## Target ionisation energy in films with (11-20) faces

The aim is to find which of 13 films with (11-20) faces has an ionisation energy of 4.721 eV, within 0.080 eV. The ionisation energy is calculated for one candidate at a time with PBE in SIESTA. Before the present calculations, each structure was relaxed with PBEsol. The band gap of each candidate is known from earlier calculations and is listed below.

```
candidate          crystal structure             film  band gap (eV)
ZnCdTe2(11-20)                   R3m            4.4 Å          2.527
Zn2HgTe2Se(11-20)               P3m1            6.4 Å          1.738
AlInAs2(11-20)                   R3m            8.3 Å          1.241
LaYO3(11-20)                   P-3m1            5.7 Å          2.767
Si3C(11-20)                     P3m1            6.7 Å          0.152
MgGaInO4(11-20)                  R3m            6.7 Å          1.858
In2SbP(11-20)                    R3m            6.6 Å          0.327
LiNbO3(11-20)                    R3c           10.3 Å          3.060
La2ScAlO6(11-20)                 R-3            5.6 Å          3.964
Mg2Zn2CdS5(11-20)                R3m            5.9 Å          2.865
Si2Ge3Sn(11-20)                 P3m1  8.1 Å, H-capped          1.301
In2AsP(11-20)                   P3m1            8.4 Å          1.469
CuScO2(11-20)               P6_3/mmc            4.8 Å          2.118
```

In earlier results for films with (11-20) faces, the band gap and the ionisation energy mostly rise together: a larger band gap comes with a higher ionisation energy. This is used to select candidates.

The search starts with LiNbO3(11-20), which gives 6.805 eV. The result is too high, so the next candidate has a smaller band gap: In2SbP(11-20), at 0.327 eV. It gives 4.703 eV. This crystal meets the target, which ends the search.